How to tune the density of GaInN2 (R-3m) through the biaxial strain in the (0001) plane

Here we search for the biaxial strain in the (0001) plane that gives GaInN2 (R-3m) a density of 8.33 g/cm³, to within 0.02 g/cm³. The calculations are done with PBEsol, using VASP 6.6.1. Only the following settings are open to us for calculations: -3.6, -2.4, -1.2 and 0 %. Any answer must come from one of these.

As a starting point we choose 0 %, and the calculation gives 8.04 g/cm³. Let us use what we know from physics. The current value is too low, and stretching a crystal usually lowers its density. That points us toward −2.4 %, and the calculation gives 8.34 g/cm³. Because this is within the tolerance, the search is finished after two runs. An interpolation between the runs places exactly 8.33 g/cm³ at roughly −2.32 %.